Screening sheets that contain tellurium for a target work function

Among 13 sheets that contain tellurium, one with a work function of 4.71 eV (tolerance 0.03 eV) is sought. The work function is calculated candidate by candidate using LDA in SIESTA 5.4.2. Previously calculated values of the mean nearest-neighbour distance are as follows for each candidate.

```
candidate	form	mean nearest-neighbour distance (Å)
TiWTe4	single layer	2.726
HfWTe4	single layer	2.762
ZrSiTe	single layer	2.755
PtTe	3 layers	2.613
ReTe2	single layer	2.688
HfTeSe2	single layer	2.672
ReWTe4	single layer	2.695
ZrWTe4	single layer	2.768
GeTeSe	single layer	2.688
TiSiTe	single layer	2.638
In2Te3	single layer	2.901
HfSiTe	single layer	2.727
ZrTeSe	single layer	2.733
```

Among sheets that contain tellurium, a larger mean nearest-neighbour distance has mostly gone with a larger work function in earlier results. The search uses this to pick the next candidate.

The first candidate is ZrTeSe, with a work function of 5.17 eV. This is too high, so a crystal with a smaller mean nearest-neighbour distance is tried next: TiSiTe, whose mean nearest-neighbour distance is 2.638 Å. It gives 4.99 eV. The result exceeds the target, so a crystal with a smaller mean nearest-neighbour distance is needed. PtTe, with 2.613 Å, gives 4.71 eV. This is the crystal being sought, so the search ends here.